Among 11 crystals of space group P3m1 that contain phosphorus, the one with a longitudinal speed of sound of 4.0 km/s, within 0.1 km/s, was sought. The longitudinal speed of sound was calculated for one candidate at a time with PET-MAD-S 1.6+D3(BJ) in UPET. Each candidate's mean atomic mass, known beforehand, is shown below.

| candidate | mean atomic mass (u) |
|---|---|
| GaAlP2 | 39.7 |
| Ga6As5P | 68.7 |
| GaIn2SbP2 | 80.5 |
| In3SbAsP | 95.4 |
| In6As5P | 91.2 |
| Ga3SbAsP | 72.8 |
| Al2InP2N | 40.8 |
| Ga3As2P | 65.0 |
| Al2BAsP2 | 33.6 |
| Al3As2P | 43.6 |
| Al6As5P | 47.3 |

Among crystals of space group P3m1 that contain phosphorus, a higher mean atomic mass has been found in earlier results to go mostly with a lower longitudinal speed of sound, and the choice of candidates was guided accordingly.

The search was begun with GaIn2SbP2, for which 4.4 km/s was obtained. Too high a result led to the choice of a crystal with a higher mean atomic mass, namely In6As5P (91.2 u), which yielded 4.2 km/s. This result is too high, so a candidate with a higher mean atomic mass was taken next: In3SbAsP, with a mean atomic mass of 95.4 u. It gave 4.0 km/s. Since the result corresponds to the target of 4.0 km/s, this crystal was taken as the one sought.